For CoCu2Ag (P4/mmm), the pressure is sought at which the lattice parameter a equals 2.67 Å within a tolerance of 0.01 Å. The lattice parameter a is calculated with EAM using LAMMPS. Calculations are available only at 0, 2.5, 5 and 7.5 GPa.

Starting at 0 GPa, the calculation gives 2.69 Å. So far the result is too high. It is known that pressure usually shortens the lattice parameters. The search therefore moves to 2.5 GPa, and the result there is 2.67 Å. With this result inside the tolerance, the search is complete after two runs.